**Biaxial strain in its plane as a route to a target work function in Zr2HfSnTe8 (single layer)**

For Zr2HfSnTe8 (single layer), we seek the biaxial strain in its plane at which the work function comes to 5.54 eV within 0.01 eV, using LDA calculations in GPAW. The calculations rest on structures relaxed earlier with PBE. Calculations are available only at -1.6, -0.8, 0, +0.8 and +1.6 %, so the answer must be chosen from these settings.

At 0 %, the starting point, the result is 5.42 eV.

With the value below the target and no slope available from one run, a second run is made at -1.6 %, giving 5.30 eV.

A straight line through the two latest results gives about +1.60 % for the target. The nearest available setting, +1.6 %, yields 5.54 eV.

The result is within the tolerance, which ends the search after three runs.